The task is to find the pressure that brings the density of TiTaNbC3 (P-3m1) to 9.363 g/cm³, within 0.010 g/cm³. Each run is a PBEsol calculation in VASP. Runs are available only at 0, 2, 4 and 8 GPa.

The starting point is 0 GPa. There the value is 9.299 g/cm³.

At this point the value is too low. A known fact helps here: pressure raises the density. It points the search toward 2 GPa. The value for 2 GPa is 9.359 g/cm³.

This falls within the tolerance. No further runs are needed.